The share of Cs replaced by K at which CsAu (CsCl type) reaches the target lattice parameter a

For CsAu (CsCl type), the lattice parameter a is to be brought to 4.027 Å, within 0.020 Å, by varying the share of Cs replaced by K. Calculations with r2SCAN in VASP 6.6.1 supply the values. Runs can be performed at 0, 25, 50, 75 and 100 % and at no other settings.

Starting at 100 %, the calculation returns 3.929 Å. A value too low at the extreme setting leaves settings on one side only. Of these, 50 % comes next. Its result is 4.130 Å. The last two runs, joined by a straight line, meet the target near 76 %. Of the available settings, 75 % is closest. It gives 4.037 Å. This meets the tolerance. The search is complete.